In this protocol the volume per atom of 13 crystals of space group I4/mmm is calculated one crystal after the other with PBE in VASP 6.6.1 until one of them reaches 23.21 Å³ within 0.60 Å³. To guide the search, we use the mean atomic mass, which is known for each candidate and is shown below.

| candidate | mean atomic mass (u) |
|---|---|
| Nb2V3C5 | 40 |
| LaIn7Co2 | 106 |
| EuAl2Ga2 | 69 |
| Ag | 108 |
| PdBi2 | 175 |
| Co3Pd2Pt2 | 111 |
| Ba2CuSb2O6 | 62 |
| SmTbFe2B8 | 42 |
| K2Mn5Sn3 | 71 |
| Zn2SiO4 | 32 |
| Fe3Pt2 | 112 |
| Ta2MoC3 | 82 |
| YAg2 | 102 |

Since earlier results for crystals of space group I4/mmm show a larger volume per atom mostly accompanying a higher mean atomic mass, this relation serves as a guide in the search.

The search starts with Ba2CuSb2O6, whose volume per atom is calculated to be 16.63 Å³.

Since the result lies below the target, we turn to a crystal with a higher mean atomic mass, namely LaIn7Co2 at 106 u. It gives 23.01 Å³.

Since the value falls inside the tolerance, the search ends here with this crystal as the one sought.